Which of 10 crystals of space group R-3m has an elastic constant C12 of 35.8 GPa, within 4.0 GPa? The elastic constant C12 is calculated for one candidate at a time, with PET-OMAD-S in UPET 0.3.1.

The following table gives the volume per atom of each candidate. All values come from earlier calculations.

| candidate | volume per atom (Å³) |
|---|---|
| YSc2In2N5 | 12.33 |
| Nb5CN4 | 10.63 |
| YScIn2N4 | 12.61 |
| Sc4In3N7 | 11.74 |
| NaPt2S3 | 20.20 |
| Bi4Se3 | 29.55 |
| MgPb3S4 | 23.55 |
| YTlSe2 | 27.78 |
| YTlS2 | 25.03 |
| YTlTe2 | 32.89 |

Guide for this search: among crystals of space group R-3m, those with a larger volume per atom mostly have a lower elastic constant C12. This comes from earlier results.

1. Candidate 1 is YSc2In2N5. The calculated elastic constant C12 is 106.6 GPa.
2. The value is too high, so the search moves to a larger volume per atom. MgPb3S4 has 23.55 Å³, and its result is 36.0 GPa.

This is the crystal the search was for. The search ends.